**Shear strain between [0001] and [1-100] needed for the target mean nearest-neighbour distance of AlBiO3 (R3c)**

We look for the shear strain between [0001] and [1-100] at which AlBiO3 (R3c) has a mean nearest-neighbour distance of 1.9675 Å, within 0.0008 Å. All runs use PBE in VASP. At present, runs can be done only at 0, +1.8, +3.6 and +5.4 %.

At +1.8 %, the first run gives 1.9799 Å.

This is too high, and one run does not show which way to go, so a second run follows at +3.6 %. It gives 1.9746 Å.

The last two runs, joined by a straight line, point to about +6.0 %. The nearest setting available is +5.4 %, which gives 1.9678 Å.

That lies within tolerance of the target of 1.9675 Å. The search ends after three runs.